**Which of the crystals that contain germanium has the band gap we want**

Our task is to find, among 16 crystals that contain germanium, a crystal with a band gap of 4.367 eV, within 0.200 eV. Each candidate gets its own HSE06@PBE calculation in GPAW. We take the crystal structures as relaxed beforehand with PBEsol, and compute everything here on top of them. We already know the mean atomic mass of every candidate, so we list it here:

```
candidate      structure  mean atomic mass (u)
HfSiGeN4      I2_12_12_1                 47.89
HfIn2GeO7             Cm                 53.89
GeC                 R-3m                 42.32
Si2GeSnO8           P2/m                 31.29
HfSi3GeSnN8           Pm                 40.44
Al4GeO8             C2/m                 23.73
Tl2Ge2I3Br3           Cm                117.44
Si4Ge                 C2                 36.99
ZrSi4GeN8             Pm                 27.73
Zr2SiGeO8            I-4                 34.26
HfSi2GeO8          I-4m2                 36.27
Zn2CdGeSn2O8        C2/m                 48.66
BaZrGe2O7           Imma                 44.16
Si2GeSn3N8          Imm2                 42.64
Zr3GeO8             Amm2                 39.52
ZrSi2GeSn2N8          Pm                 40.68
```

We lean on a trend from earlier results. In crystals that contain germanium, the ones with a higher mean atomic mass mostly show a smaller band gap, and that tells us where to look.

1. We try Zn2CdGeSn2O8 first and find 0.833 eV.
2. That lands too low. We choose Al4GeO8, which has a lower mean atomic mass of 23.73 u, and get 5.813 eV.
3. We take a linear estimate through the last two results: a mean atomic mass of about 30.97 u. The best match left is Si2GeSnO8, at 31.29 u, which gives 4.388 eV.

So this is the crystal we are looking for, and we stop after three runs.